### Finding a crystal with a chosen effective hole mass among crystals of space group Imm2

This part records a search among 12 crystals of space group Imm2 for an effective hole mass of 0.52 mₑ, within 0.05 mₑ. Each candidate was calculated on its own with PBEsol in VASP. Here are the candidates with their band gap, as found in earlier calculations:

```json
[
  {"candidate": "AlIn2P3", "band gap (eV)": 1.292},
  {"candidate": "Al6InSb5As2", "band gap (eV)": 0.690},
  {"candidate": "SrGe6N8", "band gap (eV)": 2.889},
  {"candidate": "MgCd2Se3", "band gap (eV)": 1.109},
  {"candidate": "Zn6CdO7", "band gap (eV)": 0.339},
  {"candidate": "ZrTiSnPbO6", "band gap (eV)": 1.569},
  {"candidate": "Ga3AsP2", "band gap (eV)": 1.302},
  {"candidate": "ZrAl2PbO6", "band gap (eV)": 2.299},
  {"candidate": "MgAl2Ga2CdO8", "band gap (eV)": 2.788},
  {"candidate": "BaSrCa2Sb2O", "band gap (eV)": 0.604},
  {"candidate": "Sc2AlGaN4", "band gap (eV)": 0.654},
  {"candidate": "Si3Ge3N8", "band gap (eV)": 2.077}
]
```

Among crystals of space group Imm2, the earlier calculations mostly pair a larger band gap with a larger effective hole mass. I applied this rule only to crystals of space group Imm2 when choosing the next candidate.

The search began with Zn6CdO7, which gave an effective hole mass of 0.23 mₑ.

To bring the value up, I turned to a crystal with a larger band gap. That was Al6InSb5As2, at 0.690 eV, which gave 0.15 mₑ.

The result for Al6InSb5As2 moved away from the target, against the rule of thumb, so the band gap is not all that counts here. I carried on with the search regardless. To bring the value up, I turned to a crystal with a larger band gap. That was MgCd2Se3, at 1.109 eV, which gave 0.29 mₑ.

Following a straight line through the last two results leads to a band gap of about 1.797 eV. I ran ZrTiSnPbO6, the nearest remaining candidate at 1.569 eV, and obtained 0.55 mₑ.

With this result within the tolerance, the search is over after four runs, and this is the crystal I was after.